To find the biaxial strain in the (001) plane that brings the band gap of KNbO3 (cubic perovskite) to 1.307 eV (within 0.008 eV), I ran a series of PBE calculations with CP2K. You can't pick an arbitrary value here. Runs are possible only at 0, +0.75, +1.5 and +2.25 %.

A first calculation at +0.75 % comes out at 1.365 eV. Too high, but a single run doesn't show the trend. A second run at 0 % gives 1.403 eV.

That step went the wrong way, so the next run is on the other side, at +1.5 %. It gives 1.327 eV. We moved toward the target but didn't reach it, so I continued to +2.25 %, which gives 1.289 eV. Neither +1.5 % nor +2.25 % is within the tolerance, although the target of 1.307 eV sits between their results and no setting lies between them. The closest result belongs to +2.25 %: 1.289 eV. A linear estimate places the target at about +1.89 %.